Take 14 films that contain aluminium. We're looking for an ionisation energy of 4.05 eV, to within 0.08 eV. We compute one candidate at a time, with PBE in VASP. First, the band gap of each candidate. These come from earlier calculations.

| candidate | crystal structure | film | band gap (eV) |
|---|---|---|---|
| ScAl2N3(10-10) | P-3m1 | 9.1 Å | 1.292 |
| LaAlO3(11-20) | R-3c | 8.1 Å | 3.692 |
| AlB2N3(010) | Cm | 7.9 Å | 2.363 |
| YSc2AlN4(010) | C2/m | 8.0 Å | 0.961 |
| AlGaIn2As4(010) | Cm | 8.4 Å | 1.077 |
| ScAlMgO4(11-20) | R3m | 6.5 Å | 3.624 |
| Al5As2P3(100) | Imm2 | 7.9 Å | 1.352 |
| Al2InP3(010) | Imm2 | 12.0 Å | 1.122 |
| AlGa4As5(010) | Cm | 4.1 Å | 1.614 |
| AlB3N4(11-20) | P3m1 | 5.4 Å | 2.439 |
| ScAlGaN3(010) | C2/c | 4.6 Å | 0.864 |
| Al3Ga2As2P3(100) | Imm2 | 4.0 Å | 2.038 |
| AlIn4As5(11-20) | R3m | 6.5 Å | 0.543 |
| Sc3AlN4(11-20) | R-3m | 6.3 Å | 1.162 |

Here is a useful trend. Among films that contain aluminium, when the band gap is larger, the ionisation energy is mostly higher too. Earlier results show this. We follow it.

First candidate: YSc2AlN4(010). Result: 3.38 eV.

That's below the target. We go for a larger band gap: AlGa4As5(010), with 1.614 eV. Result: 5.31 eV.

From the last two points, a straight line gives a band gap of roughly 1.188 eV. Sc3AlN4(11-20) is closest among the rest, at 1.162 eV. We get 3.71 eV.

The straight line through the last two results hits the target near 1.258 eV in band gap. Of the crystals left, ScAl2N3(10-10) is nearest, with 1.292 eV. It comes out at 4.10 eV.

That matches 4.05 eV. This is the one. It took four runs.